Finding a crystal with a chosen minimum direct gap among crystals of 5 elements

Here we have 10 crystals of 5 elements, and we look for one with a minimum direct gap of 3.01 eV, within 0.10 eV. The minimum direct gap is calculated for one candidate at a time with PBEsol in VASP.

Here is the volume per atom for each candidate, as found in earlier calculations:

```
candidate       structure  volume per atom (Å³)
KBe2BH2O3             R32                  11.1
Sc4HfSi2GeO14          Cm                  12.4
BaSrScBiO6             R3                  14.2
SrCaNbGaO6            I-4                  11.8
NaLaScNbO6           C2/m                  12.6
ZnBe3Cd2Te3Se3       P31m                  24.0
Y3ScSi6N8O6            Cm                  11.5
LaYScAlO6             I-4                  11.5
CaH2CClO3            C2/m                  11.6
KLiTaNbSe6             R3                  23.7
```

To choose well, we use what earlier results show for crystals of 5 elements, namely that a larger volume per atom mostly comes with a smaller minimum direct gap.

We begin with BaSrScBiO6, and the result is 1.99 eV. Since the result is too low, the next candidate should have a smaller volume per atom. We take KBe2BH2O3 (11.1 Å³) and get 4.90 eV. The linear estimate from the last two results is a volume per atom of about 13.1 Å³. Among those left, NaLaScNbO6 is nearest at 12.6 Å³, and its result is 3.06 eV. We have found our crystal, so the search is finished.